# VPb2BiO6 (P4/mmm): the pressure that gives a wanted maximum atomic spin moment

We searched for the pressure that brings the maximum atomic spin moment of VPb2BiO6 (P4/mmm) to 0.717 μB within 0.006 μB, using PBEsol in the unnamed code. We can run at 0, 3, 6 and 12 GPa and at no other setting.

The run at 0 GPa comes first and gives 0.699 μB.
Since the first run was already at an end of the range and came out too low, all remaining settings lie on one side. 3 GPa is next and gives 0.721 μB.
That matches 0.717 μB within tolerance, so the search stops here, after two runs.